Finding a wanted elastic constant C33 among crystals that contain nitrogen

This section searches 12 crystals that contain nitrogen for a crystal with an elastic constant C33 of 509.57 GPa, allowing a deviation of 20.00 GPa. Calculations with PET-OMat-S in UPET are carried out for one candidate after another.

The table below lists the volume per atom of each candidate, taken from earlier calculations.

| candidate | structure | volume per atom (Å³) |
|---|---|---|
| Cr2Mo2CN3 | P3m1 | 9.261 |
| Zr2Hf3N5 | R-3m | 11.845 |
| GaN | wurtzite | 11.754 |
| AlGa2SbN2 | P3m1 | 17.974 |
| Sc3Te3N | P-62m | 24.597 |
| TiTa2CN2 | P-6m2 | 10.796 |
| Zr2TiTaN4 | P4/mmm | 11.211 |
| TaAlN2 | P-6 | 10.762 |
| In4B4AsP3N4 | P3m1 | 14.396 |
| GaB4PN4 | R3m | 8.126 |
| Ti4Cr2CN | P-3m1 | 12.757 |
| HfV4N5 | I4/m | 9.565 |

The choice is guided by earlier results for crystals that contain nitrogen, in which a larger volume per atom was mostly accompanied by a lower elastic constant C33.

The search begins with GaN, and the calculation gives 368.80 GPa. Since the result is below the target, a crystal with a smaller volume per atom is chosen next. This is HfV4N5, whose volume per atom is 9.565 Å³, and its result is 650.86 GPa. From the last two results, a linear estimate puts the target at a volume per atom of about 10.662 Å³. The best match among the remaining candidates is TaAlN2, with 10.762 Å³. It gives 547.18 GPa. A linear estimate from the last two results suggests a volume per atom of roughly 11.196 Å³. The closest remaining candidate is Zr2TiTaN4 (11.211 Å³), which yields 535.11 GPa. The interval from 11.211 Å³ to 11.754 Å³ is where, according to the results and the guiding rule, the volume per atom of the wanted crystal should lie. None of the candidates not yet computed falls inside it, and the search therefore ended without a result. Its closest approach was Zr2TiTaN4, at 535.11 GPa.